**Selecting from crystals that contain molybdenum by formation energy**

Goal: among 10 crystals that contain molybdenum, a crystal with a formation energy of 0.552 eV/atom (within 0.090 eV/atom). Each candidate was run singly with PBE in VASP 6.6.1. The table below records the mean nearest-neighbour distance of the candidates, taken from earlier calculations.

```
candidate	structure	mean nearest-neighbour distance (Å)
HfTiMo2Si4	Pmm2	2.59
Ba2TiMoO6	P4/mmm	2.18
Ti3MoSi8	P2/m	2.62
WMoSiC	P3m1	2.30
Fe3W2MoGe2	Pmmm	2.65
RuMo	P-3m1	2.68
Li3ScMo2As2O14	P-1	1.80
HfTi2MoC4	P2/m	2.19
AlMo4P2C	P-3m1	2.35
AgMo	Cmmm	2.66
```

For crystals that contain molybdenum, earlier results showed mean nearest-neighbour distance and formation energy rising together: where the mean nearest-neighbour distance was larger, the formation energy was mostly higher as well. The candidates were chosen accordingly.

First candidate: AlMo4P2C. Its formation energy came out as −0.257 eV/atom. Too low, so a crystal with a larger mean nearest-neighbour distance was taken next: HfTiMo2Si4 (mean nearest-neighbour distance 2.59 Å). It gave −0.337 eV/atom. Against the rule of thumb, the value for HfTiMo2Si4 moved further from the target. So the mean nearest-neighbour distance was not the only factor, and the search continued. Result too low. Moved to a larger mean nearest-neighbour distance with AgMo (2.66 Å): 0.503 eV/atom. The value fell within the tolerance, so the search ended with this crystal.